# Searching crystals of the WC type for a given elastic constant C11

Which of these 10 crystals of the WC type has an elastic constant C11 of 180.93 GPa, within 20.00 GPa? We find out by calculating elastic constant C11 for one candidate after another with PET-OMAD-S in UPET.

Earlier calculations give us the mean nearest-neighbour distance for each candidate, listed here:

```
candidate,mean nearest-neighbour distance (Å)
ZrS,2.610
ZrSe,2.720
TaP,2.519
WC,2.193
IrRu,2.662
HfS,2.581
TiS,2.448
LiPd,2.607
YNb,3.166
MoP,2.439
```

Looking at earlier results for crystals of the WC type, we see that a larger mean nearest-neighbour distance usually comes with a lower elastic constant C11. That tells us where to look. We begin with MoP and get an elastic constant C11 of 301.46 GPa. Since the result is above the target, we pick LiPd with its larger mean nearest-neighbour distance of 2.607 Å. That gives 192.03 GPa. That's within the tolerance of the target, so we have found our crystal.